The aim is to find the biaxial strain in the (0001) plane at which AlGaO3 (R3c) has an effective hole mass of 1.595 mₑ, within 0.008 mₑ. Each run is an LDA calculation in ABINIT. Runs are possible at -1, -0.5, 0, +0.5 and +1 % only.

The first run, at 0 %, gives 1.476 mₑ.

The value is too low, and a single point gives no direction. A second run at +0.5 % gives 1.529 mₑ.

From the last two runs, a linear estimate gives roughly +1.12 %. The closest setting that can be used is +1 %. It yields 1.595 mₑ.

This matches the target within tolerance. Three runs in total.

The following table gives all runs in the order in which they were carried out.

\begin{tabular}{lr}
\hline
strain (\%) & hole mass (mₑ) \\
\hline
0 & 1.476 \\
0.5 & 1.529 \\
1 & 1.595 \\
\hline
\end{tabular}